For Na2La2Si3O10 (I4/mmm), I look for the biaxial strain in the (001) plane that brings the minimum direct gap to 4.083 eV, with a tolerance of 0.020 eV. Each run is an r2SCAN+D3(BJ) calculation in VASP. All structures come from an earlier relaxation with r2SCAN. For this question, I am limited to -2.4, -1.6, -0.8 and 0 %.

My first run is at 0 %. The result is 4.332 eV. My first run used a setting at the end of the range, and its value came out too high. Only settings on one side remain, so I try -1.6 % next, which gives 4.076 eV. The result is close enough to the target, so I end the search after two runs.